## Finding the biaxial strain in the (110) plane that gives Ca2Nb2O7 (Fd-3m) a chosen density

Which biaxial strain in the (110) plane gives Ca2Nb2O7 (Fd-3m) a density of 4.32 g/cm³, within 0.01 g/cm³? Calculations with MACE-MPA-0+D3(BJ), carried out in MACE 0.3.16, settle this. Calculations are available only at -1, -0.5, 0, +0.5 and +1 %.

Starting at 0 %, the calculation returns 4.29 g/cm³. Because stretching a crystal usually lowers its density, the search can respond to a value that is too low in a definite way. It continues with -0.5 %. That run gives 4.32 g/cm³. The target of 4.32 g/cm³ is thus met within the tolerance. The search ends after two runs.